The Debye temperature of crystals that contain lead and the search for a match

Among 10 crystals that contain lead, we look for one with a Debye temperature of 137.02 K, within 5.00 K. The Debye temperature is calculated for one candidate at a time with PBE+D3(BJ) in CP2K 2026.2.

Here is the mean nearest-neighbour distance for each candidate, as found in earlier calculations.

| candidate | structure | mean nearest-neighbour distance (Å) |
|---|---|---|
| BaSrPb6 | Fm-3m | 3.58 |
| Ge3Pb | P3m1 | 2.56 |
| GePb4C3 | P-43m | 2.42 |
| CsPbBr3 | cubic perovskite | 3.21 |
| CsPbI3 | cubic perovskite | 3.43 |
| Ca3PbO | Pm-3m | 2.62 |
| CsPbF3 | cubic perovskite | 2.65 |
| CsPbCl3 | cubic perovskite | 3.07 |
| Sr3PbO | Pm-3m | 2.81 |
| Ba3PbO | Pm-3m | 2.99 |

Previous results for crystals that contain lead point to a pattern. Those with a larger mean nearest-neighbour distance tend to have a lower Debye temperature, and this pattern steers the search. Starting with CsPbI3, we find a Debye temperature of 117.66 K. To bring the value up toward the target, we take CsPbBr3, with a smaller mean nearest-neighbour distance of 3.21 Å. Its result is 135.98 K. The value now falls within the accepted range around the target, so this is the crystal the search was after.